Finding the strain along [111] under uniaxial stress that gives Li2InPd (F-43m) a chosen volume per atom

This section looks for the strain along [111] under uniaxial stress at which the volume per atom of Li2InPd (F-43m) comes to 16.36 Å³ (to within 0.02 Å³). The calculations use PET-OMat-S in UPET. Runs are possible at -2, -1, 0, +1 and +2 % and at no other settings.

At 0 %, the starting point, the result is 16.45 Å³. As things stand the result is too high. We know that stretching a crystal usually gives it more volume, and this points towards −1 %. That setting gives 16.37 Å³. The value lies inside the tolerance, so the search finishes with two runs.